To find a Young's modulus of 252.5 GPa within 10.0 GPa among 9 crystals of space group Cm, we calculated the candidates one at a time with PET-OMAD-S in UPET. From earlier calculations, the candidates have the following values of volume per atom:

```
candidate    volume per atom (Å³)
BiSb3Te4Se2                  30.5
Y2Sc3AlN6                    12.0
CdHgS2                       25.0
SiGeSnN4                     10.4
AlGaSeS2                     19.8
YScIn2N4                     12.7
Si3Ge11                      22.1
CdPb4Te2Se3                  29.0
MgZn3Hg2Se6                  25.0
```

The choice is guided by earlier results for crystals of space group Cm, where the Young's modulus is mostly lower when the volume per atom is larger.

Starting with SiGeSnN4, we get 384.7 GPa. That is too high, so next comes a crystal with a larger volume per atom: AlGaSeS2, at 19.8 Å³. It gives 81.6 GPa. A linear estimate from the last two results points to a volume per atom of about 14.5 Å³. The closest remaining candidate is YScIn2N4, at 12.7 Å³, and it gives 246.2 GPa. That matches the target of 252.5 GPa, so the search ends here.